# A target formation energy among crystals of space group Cm that contain tellurium

Which of 14 crystals of space group Cm that contain tellurium has a formation energy of −0.37 eV/atom, within 0.05 eV/atom, is determined by calculating the formation energy for one candidate at a time with HSE06 in VASP. For every candidate, the mean atomic mass is available in advance, as listed here.

```json
[
  {"candidate": "Cu2HgSiTe3S", "mean atomic mass (u)": 96.33},
  {"candidate": "Mg5TeSe2S2", "mean atomic mass (u)": 47.12},
  {"candidate": "CdAg2SnTe3S", "mean atomic mass (u)": 107.71},
  {"candidate": "Mg2ZnAl3Sb3Te3", "mean atomic mass (u)": 78.58},
  {"candidate": "Ga4Te2Se3S", "mean atomic mass (u)": 80.31},
  {"candidate": "Li2SnTe3", "mean atomic mass (u)": 85.90},
  {"candidate": "Ag2HgSiTe3O", "mean atomic mass (u)": 105.40},
  {"candidate": "Ag2HgSiTeSe2O", "mean atomic mass (u)": 93.24},
  {"candidate": "Al2GaCd3Sb3Te3", "mean atomic mass (u)": 100.75},
  {"candidate": "Ag2HgSiTe3S", "mean atomic mass (u)": 107.41},
  {"candidate": "Ge4Te3Se", "mean atomic mass (u)": 94.04},
  {"candidate": "Ag2HgSiTe3Se", "mean atomic mass (u)": 113.27},
  {"candidate": "Au2HgSiTe3S", "mean atomic mass (u)": 129.68},
  {"candidate": "Mg4TeS3", "mean atomic mass (u)": 40.12}
]
```

Earlier results for crystals of space group Cm that contain tellurium show that those with a higher mean atomic mass mostly have a higher formation energy. For crystals of space group Cm that contain tellurium, this is used to guide the choice.

The formation energy of Mg5TeSe2S2, taken first, comes out as −1.33 eV/atom.

A higher mean atomic mass is sought because the last value is too low. The candidate CdAg2SnTe3S (107.71 u) is taken and gives −0.34 eV/atom.

The crystal sought is thereby found, and no further candidates are examined.